The aim here is to find the share of O replaced by N that gives SnSiO4 (Cmmm) a maximum gap near the Fermi level of 2.04 eV within 0.06 eV. All calculations were done with r2SCAN in GPAW 26.7.0. Only 0, 6.25, 12.5 and 25 % can be used as settings.

Starting at 12.5 %, I obtain 1.86 eV. The result falls short of the target, but from one run I cannot tell whether to increase or decrease the setting. A second run at 6.25 % gives 2.08 eV. This falls within the tolerance, which ends the search after two runs. By interpolation between the runs, the value of exactly 2.04 eV corresponds to roughly 7.39 %.